At which strain along [100] under uniaxial stress does the volume per atom of Ba2SrTi3O9 (Cmmm) reach 12.48 Å³, within 0.01 Å³? To answer this I ran calculations with PBEsol in GPAW 26.7.0. The calculations can only be carried out at -1.6, -0.8, 0, +0.8 and +1.6 %, so the answer is limited to these settings.

The calculation at 0 %, the first of the series, gave 12.37 Å³.
It is known that stretching a crystal usually gives it more volume. As the value was too low, the next run used +1.6 %, and the result was 12.48 Å³.
With this result the target is met within the tolerance, after two runs.